This search looks for the pressure at which the band gap of BaS (rock salt) comes to 1.943 eV, within 0.010 eV. Each run uses WC in Elk. Relaxation of the structures was done earlier, with PBEsol. Only the values 0, 2, 4 and 6 GPa can be sampled in the calculations.

The starting point is 4 GPa. It gives 1.902 eV.
Too low so far. To find the direction, a second run is made at 2 GPa, giving 1.970 eV.
The results for 2 GPa and 4 GPa lie on either side of the target of 1.943 eV. These settings are neighbours. Neither is within the tolerance, so no setting fits. The nearest result is 1.970 eV, from 2 GPa. Between the two, a straight line reaches the target at about 2.8 GPa.